Search over share of Te replaced by S for a wanted lattice parameter b of ZnCd2Te3 (C2)

What share of Te replaced by S brings the lattice parameter b of ZnCd2Te3 (C2) to 5.82 Å, within 0.03 Å? This was settled by calculations with Stillinger-Weber, using LAMMPS 22 Jul 2025. The answer has to be looked for among 0, 16.7, 50, 83.3 and 100 %, since runs are possible at these settings only.

First, a run at 50 % was made, giving 5.99 Å. Too high a value was obtained, and one run does not show which way to go. A second run at 16.7 % gave 6.24 Å. A linear estimate from the last two runs puts the target at about 73 %, so the nearest setting available, 83.3 %, was used next. It gave 5.81 Å. The search was finished after three runs: at 83.3 %, 5.81 Å was obtained, which meets the target of 5.82 Å.